Using the unnamed code with r2SCAN, we screen 11 point defects in crystals that contain indium one by one for a maximum gap near the Fermi level of 3.319 eV within 0.100 eV.

The distance to the site's neighbours of each candidate is known from earlier calculations, as listed below.

| candidate | crystal structure | defect | mean distance to neighbours (Å) |
|---|---|---|---|
| Ga2In5As5P2 | R3m | Cd-doped, cell of 56 atoms | 2.5706 |
| AlIn3N4 | Pm | Ge-doped, cell of 32 atoms | 1.9243 |
| Y3In2N5 | R-3m | Zn-doped, cell of 30 atoms | 2.3786 |
| LuTa2InO8 | P2 | Hf-doped, cell of 48 atoms | 2.1065 |
| In2Si2O7 | C2/m | 12.5% Nb | 1.8561 |
| Ba2In2O5 | Ima2 | S-doped, cell of 36 atoms | 2.4270 |
| ScAlGa2In2N6 | Cm | O-doped, cell of 36 atoms | 2.1452 |
| InAgSe2 | I-42d | Pb-doped, cell of 32 atoms | 2.9434 |
| AlGaInP3 | P3m1 | Hg-doped, cell of 24 atoms | 2.5338 |
| ScInN2 | Pmn2_1 | C-doped, cell of 32 atoms | 2.2018 |
| NbInO4 | P2/c | Si-doped, cell of 24 atoms | 1.8583 |

Earlier results show that point defects in crystals that contain indium with a larger distance to the site's neighbours mostly have a smaller maximum gap near the Fermi level. The selection follows this trend. The calculation begins with C-doped ScInN2 and yields 0.978 eV. Too low. A smaller distance to the site's neighbours is needed, so In2Si2O7 with 12.5% Nb (distance to the site's neighbours 1.8561 Å) is calculated, giving 3.277 eV. This crystal meets the target of 3.319 eV, ending the search after two runs.